## Search over strain along [111] under uniaxial stress for the volume per atom of ZnO (zinc blende)

Search over strain along [111] under uniaxial stress for ZnO (zinc blende). Target volume per atom: 11.708 Å³ ± 0.010 Å³. Method PBEsol, program VASP. The grid of settings is fixed at -3, -1.5, 0, +1.5 and +3 %, so every run has to use one of these.

Run 1: 0 %, result 11.842 Å³. Current result: too high. Because stretching a crystal usually gives it more volume, -3 % is the setting to try next. The run gives 11.702 Å³. This is within tolerance of the target, so the search ends.